At which strain along [0001] under uniaxial stress does the minimum direct gap of Sc3In2N5 (R-3m) come to 2.06 eV, within 0.01 eV? Calculations with vdW-DF-cx, carried out in SIESTA, are used to answer this. Before these calculations, the structures were relaxed with PBEsol. Calculations can be carried out only at the following settings: -3.6, -2.4, -1.2 and 0 %.

A first run is made at 0 %. It gives 1.85 eV.

The first run, at the extreme setting, gave a value that was too low, which leaves only one direction open. The run at -2.4 % comes next and yields 1.99 eV.

Taking the last two runs and assuming a straight line, the target is expected near -3.6 %. The nearest possible setting is -3.6 %, and it gives 2.06 eV.

This lies within the tolerance of the target value, and no further runs are needed.